Selecting a crystal with a target band gap from films that contain aluminium

To identify a crystal with a band gap of 2.2 eV (tolerance 0.1 eV) among 10 films that contain aluminium, PBE calculations were run in Quantum ESPRESSO 7.5 for one candidate at a time.

For each candidate, the mean nearest-neighbour distance was already available from earlier calculations and is listed here.

| candidate | crystal structure | film | mean nearest-neighbour distance (Å) |
|---|---|---|---|
| TiAl2CoNi2(11-20) | P3m1 | 4.1 Å | 2.398 |
| AlGaIn2N4(010) | Cm | 6.7 Å | 1.939 |
| AlCu5(001) | P2/m | 12.6 Å | 2.564 |
| Al5Ni2Cu3(110) | P4/mmm | 4.2 Å | 2.510 |
| LaAl3Au(100) | I4mm | 4.4 Å | 2.735 |
| InAlN2(11-20) | R3m | 10.0 Å | 1.933 |
| Al2Ni(001) | Immm | 8.0 Å | 2.571 |
| AlGaTlP3(010) | Imm2 | 8.0 Å | 2.407 |
| AlGaO3(11-20) | R3c | 9.9 Å | 1.871 |
| Al2O3(11-20) | R3m | 6.1 Å | 1.791 |

Earlier results for films that contain aluminium had shown a tendency for those with a larger mean nearest-neighbour distance to have a smaller band gap, and the search made use of this.

The initial candidate, Al2Ni(001), gave a band gap of 0.0 eV.

Since the value fell short of the target, the next candidate had a smaller mean nearest-neighbour distance. This was AlGaIn2N4(010) (1.939 Å), which gave 1.0 eV.

The value was below the target. A crystal with a smaller mean nearest-neighbour distance, Al2O3(11-20) at 1.791 Å, was calculated next and yielded 3.9 eV.

A linear estimate from the two most recent results put the target near a mean nearest-neighbour distance of 1.878 Å. The closest remaining candidate was AlGaO3(11-20), with 1.871 Å, which yielded 2.2 eV.

This matched the target of 2.2 eV within the tolerance, so this crystal was the one being looked for.